**Mean nearest-neighbour distance of AuPt (WC type) as a function of thickness of a film with (11-20) faces**

This entry determines the thickness of a film with (11-20) faces at which the mean nearest-neighbour distance of AuPt (WC type) reaches 2.683 Å, within 0.003 Å, using PET-OMAD-S calculations in UPET 0.3.1. The data cover the settings 4.2, 6.9, 9.7 and 12.5 Å and no others.

The first run, at 9.7 Å, gives 2.674 Å.

Since one run cannot show the direction, a second is made at 4.2 Å after this low value. It returns 2.632 Å.

With the previous step in the wrong direction, the run at 12.5 Å follows and returns 2.684 Å.

Here the result is close enough to 2.683 Å to fall within the tolerance, which ends the search.

The runs described above are listed below in the order in which they were made.

```
thickness (Å),mean nearest-neighbour distance (Å)
9.7,2.674
4.2,2.632
12.5,2.684
```